This entry looks for the pressure at which ZnAl2SiO6 (P-3m1) has a mean nearest-neighbour distance of 1.819 Å, within 0.001 Å. The runs use MACE-MPA-0+D3(BJ) in MACE 0.3.16. The settings that can be computed are 0, 1.5, 3 and 4.5 GPa.

The first calculation is done at 3 GPa. It gives 1.813 Å. The last result was too low. The choice of the next setting follows from the fact that pressure usually brings the atoms closer together. That setting is 0 GPa. It yields 1.819 Å. This is within tolerance. The search ends at 0 GPa, with 1.819 Å, after two runs.